# Selecting from crystals of space group Cmcm by mean nearest-neighbour distance

One at a time, 13 crystals of space group Cmcm are calculated with PBE+D3(BJ) in VASP until one has a mean nearest-neighbour distance of 2.369 Å, within 0.050 Å. For all candidates the mean atomic mass is known beforehand:

```
candidate	mean atomic mass (u)
LaTe3	130.4
Ta2NiS5	72.6
CeTe3	130.7
NaNbSe2O7	35.1
Ta2O5	63.1
LiNbSe2O7	33.6
LiAgS	49.0
CuBiSCl2	75.1
YTe3	117.9
Nb2O5	38.0
PbGeO3	65.6
NbCuSe2O7	38.8
SiPbO3	56.7
```

For crystals of space group Cmcm, earlier results link a higher mean atomic mass to a larger mean nearest-neighbour distance in most cases, which guides the choice of candidate. Calculated first, Nb2O5 gives 1.873 Å. That is too low, so a crystal with a higher mean atomic mass comes next: Ta2NiS5, with 72.6 u. It gives 2.337 Å. The search ends with Ta2NiS5, at 2.337 Å, after two runs.